For GeO2 (rutile), we seek the strain along [110] under uniaxial stress that yields a transverse strain of −0.109 % to within 0.020 %, by means of LDA calculations in the unnamed plane-wave code. No settings other than -2, -1, +1 and +2 % were included in the calculations.

A first run is performed at +2 % and gives −0.203 %. The result to date is too low. It is established that a crystal that is stretched in one direction usually shrinks across it, so the search continues with −1 %, for which a value of 0.121 % is obtained.

A straight line through the last two runs reaches the target at approximately +1.1 %. The nearest available setting, +1 %, gives −0.108 %. Agreement with −0.109 % is thus achieved within the tolerance, concluding the search after three runs.